**Selecting by ionisation energy among films with (11-20) faces**

Among 8 films with (11-20) faces, I wanted to find one with an ionisation energy of 5.33 eV, allowing 0.04 eV. Rather than calculating all of them, I computed the ionisation energy with revPBE in SIESTA 5.4.2 for one candidate after another. The geometries come from an earlier relaxation with PBE.

From earlier calculations, the band gap of each candidate is already known. I list these values in the following table.

```
candidate          crystal structure    film  band gap (eV)
Li2WGeO6(11-20)                  R-3  10.1 Å           2.11
Al3GaPN3(11-20)                 P3m1   5.0 Å           1.25
B2PN(11-20)                      R3m   5.8 Å           1.21
Al4SbAsP2(11-20)                 R3m   4.1 Å           1.97
AlGaIn2Sb4(11-20)                R3m  11.4 Å           0.69
Al2Ga3P5(11-20)                  R3m   7.8 Å           1.39
ScAlMgO4(11-20)                  R3m   4.9 Å           3.57
BaCd2BiSb(11-20)                P3m1   7.4 Å           0.45
```

Among films with (11-20) faces, a larger band gap has mostly gone together with a higher ionisation energy in earlier results, and I let this guide my choice.

A first calculation, for Li2WGeO6(11-20), gives 6.37 eV. The result is above the target. Moving to a smaller band gap, I took AlGaIn2Sb4(11-20), at 0.69 eV, which gives 4.41 eV. On a linear estimate, the target corresponds to a band gap of about 1.36 eV. Among the candidates not yet tried, Al2Ga3P5(11-20) is closest with 1.39 eV. Its result is 5.32 eV. I stop here, since this crystal meets the target of 5.33 eV.